## On the choice of biaxial strain in the (001) plane that gives Zr2HfTiO8 (C222) a desired band gap

Calculations with PBEsol in Quantum ESPRESSO are used to determine the biaxial strain in the (001) plane at which Zr2HfTiO8 (C222) attains a band gap of 2.903 eV, to within 0.007 eV. It should be kept in mind that the available settings are restricted to -3, -2, -1 and 0 %, and no calculation can be performed between or beyond them.

A first calculation at −2 % yields 2.964 eV. The value is above the target, and a single run leaves open which way to go. A further run is therefore made at 0 %, with the result 3.044 eV. Taking the last two results as lying on a straight line gives an estimate of about −3.5 % for the target. The closest setting available is −3 %, where the calculation gives 2.907 eV. This meets the target: at −3 % the result is 2.907 eV, after three runs in all.